Which pressure gives SrCaTi2O6 (I-42m) a lattice parameter a of 5.42 Å? We accept any result within 0.01 Å. To find out, we run rigid-ion Morse calculations in LAMMPS 22 Jul 2025. Keep in mind that only a few settings are available. They are 0, 2, 4 and 6 GPa.

The first run is at 0 GPa. It gives 5.48 Å. The current value is too high. Here the physics helps, since pressure usually shortens the lattice parameters. The next setting is therefore 2 GPa. It gives 5.46 Å. A straight line through the two latest points crosses the target at roughly 6.0 GPa. So we go to 6 GPa, the nearest setting. This gives 5.42 Å. That is what we wanted. The target of 5.42 Å is reached within the tolerance, and the search ends after three runs.

Let us gather all the runs in one place. The table below shows them in the order they were made.

```
pressure (GPa),a (Å)
0,5.48
2,5.46
6,5.42
```